The aim of this search is to identify, among 9 crystals that contain cadmium, one whose effective electron mass equals 0.29 mₑ to within 0.01 mₑ. Each candidate was calculated individually with VASP 6.6.1 at the PBEsol level.

For reference, the values of band gap obtained in earlier calculations are summarised below for all candidates.

| candidate | band gap (eV) |
|---|---|
| Zn2Cd2SeS3 (Fmm2) | 1.15 |
| Mg2ZnCd4Se7 (R3m) | 0.85 |
| SrCdSn2O6 (R3) | 1.66 |
| In4CdP4S (R3m) | 0.46 |
| Mg2Cd2Te3Se (C2) | 1.37 |
| CaMg2ZnCd2Se6 (Cm) | 1.44 |
| Sc4ZnCdSe8 (C2) | 1.83 |
| Zn2Cd2GeSnO8 (Pmm2) | 0.58 |
| ZnCd2Te2Se (P3m1) | 0.34 |

The choice of the next candidate draws on earlier results for crystals that contain cadmium, in which a larger band gap was mostly accompanied by a larger effective electron mass.

The calculation for CaMg2ZnCd2Se6, the first candidate, gives 0.14 mₑ. This is too low, so a crystal with a larger band gap was chosen next: SrCdSn2O6, with a band gap of 1.66 eV. It gives 0.24 mₑ. The last two results, connected by a straight line, point to a band gap of around 1.77 eV. Of those remaining, Sc4ZnCdSe8 lies nearest at 1.83 eV and yields 1.22 mₑ. Although the rule guiding the search, combined with the results of three runs, indicates that the desired crystal should have a band gap of between 1.66 eV and 1.83 eV, none of the candidates still to be tried lies in that range, and the search therefore ends here. The value closest to the target of 0.29 mₑ was 0.24 mₑ, for SrCdSn2O6.